The search ran over 14 crystals that contain lanthanum, looking for an effective hole mass of 0.5 mₑ within 0.1 mₑ. Candidates were calculated one after another with PBEsol in VASP 6.6.1. From earlier calculations we already had the minimum direct gap of each candidate, listed below.

| candidate | structure | minimum direct gap (eV) |
|---|---|---|
| LaScO3 | C2/c | 4.00 |
| LaScIn2O6 | P-6m2 | 1.47 |
| NaLaTe2 | R-3m | 2.08 |
| LaCuSO | P4/nmm | 1.57 |
| LaTaO4 | Pbca | 2.53 |
| LaYGa2O6 | R32 | 3.90 |
| La2Lu2N3F3 | Pm | 1.97 |
| LaBiO3 | P-3m1 | 2.53 |
| LaAlP2 | P3m1 | 0.88 |
| LaYH6O6 | P-6 | 3.70 |
| Ba2LaTaO6 | R-3 | 3.78 |
| La4Y2O9 | C2/m | 3.90 |
| LaAl2GaO6 | R3 | 4.01 |
| LaV2BiO8 | I-4m2 | 3.21 |

For crystals that contain lanthanum, earlier results suggested that when the minimum direct gap was larger, the effective hole mass was mostly larger too. That steered the choice.

First up was LaCuSO. Its effective hole mass was 0.7 mₑ.

The value was too high. Next came LaAlP2, a crystal with a smaller minimum direct gap (0.88 eV), and it gave 0.5 mₑ.

So this was the crystal we had been looking for.